The aim is to find, among 13 crystals that contain oxygen, one with a minimum direct gap of 3.2 eV, within 0.2 eV. Candidates are calculated one after another with r2SCAN+D3(BJ) in GPAW. The structures come from an earlier relaxation with PBE.

The mean atomic mass is already known for every candidate:

```
candidate         mean atomic mass (u)
GaPO4 (P3_121)                   27.45
Mg3ZnO4 (Imm2)                   25.29
ZnO (rock salt)                  40.69
ZnCd3O4 (P-43m)                  58.33
MgZn2CdO4 (P3m1)                 41.43
Si3GeO8 (C2/m)                   23.74
RbKBi2O4 (C2)                    75.82
CO2 (R32)                        14.67
LaCuO2 (R-3m)                    58.61
SiO2 (R32)                       20.03
MgZnO2 (R3m)                     30.42
GeO2 (P3_121)                    34.88
AgBiO2 (Pmc2_1)                  87.21
```

Among crystals that contain oxygen, a higher mean atomic mass mostly goes with a smaller minimum direct gap, according to earlier results. The search uses this as a guide. First comes SiO2, with a minimum direct gap of 6.3 eV. The result is above the target. A crystal with a higher mean atomic mass is next, LaCuO2 at 58.61 u, and it gives 2.8 eV. By a linear estimate from the last two results, the target lies near a mean atomic mass of 54.20 u. The closest candidate left is ZnCd3O4 (58.33 u). It gives 0.2 eV. The rule of thumb fails for ZnCd3O4, whose result moved away from the target. The mean atomic mass is only part of the picture. The search goes on. Since the value is too low, Mg3ZnO4 is chosen next for its lower mean atomic mass, 25.29 u. It gives 3.3 eV. This crystal is the one that was looked for, and the search ends after four runs.